Using VASP with r2SCAN, we vary the pressure for Sr3ZrHfTiO9 (Amm2) until its lattice parameter a comes to 4.0424 Å, within 0.0040 Å. The setting can take the values 0, 3, 6 and 12 GPa, and runs at intermediate settings are not possible.

We start at 0 GPa and obtain 4.0646 Å. Setting 3 GPa is tried next and gives 4.0423 Å. The choice follows from the last result being too high, since pressure usually shortens the lattice parameters. The result is close enough to 4.0424 Å, and no further runs are needed.